**Matching a target shear modulus within crystals of two elements**

Goal: among 11 crystals of two elements, find one whose shear modulus is 17.07 GPa, allowing 2.00 GPa either way. We run PET-MAD-S 1.6 in UPET for one candidate at a time. Here is the mean nearest-neighbour distance of each candidate, taken from earlier calculations.

<table>
<tr><th>candidate</th><th>mean nearest-neighbour distance (Å)</th></tr>
<tr><td>InPd5 (R32)</td><td>2.787</td></tr>
<tr><td>Al2Pt (antifluorite)</td><td>2.561</td></tr>
<tr><td>V5Sn (Cmmm)</td><td>2.550</td></tr>
<tr><td>MgO (rock salt)</td><td>2.101</td></tr>
<tr><td>GaSb (Immm)</td><td>2.837</td></tr>
<tr><td>V4C (Pm-3m)</td><td>2.140</td></tr>
<tr><td>Hg3Bi2 (Pn-3m)</td><td>3.033</td></tr>
<tr><td>RuGe2 (I4/mcm)</td><td>2.541</td></tr>
<tr><td>Al5Pd (I4/mcm)</td><td>2.596</td></tr>
<tr><td>CdTe (P6_422)</td><td>2.871</td></tr>
<tr><td>GeSe (rock salt)</td><td>2.819</td></tr>
</table>

In earlier results for crystals of two elements, the crystals with a lower shear modulus were mostly the ones with a larger mean nearest-neighbour distance, so we use the mean nearest-neighbour distance to guide the search.

The first candidate is V5Sn, and its shear modulus comes out as 66.20 GPa. Too high, so the next candidate should have a larger mean nearest-neighbour distance. We take CdTe (2.871 Å) and get 16.55 GPa. This is close enough to the target of 17.07 GPa, so the search ends with this crystal after two runs.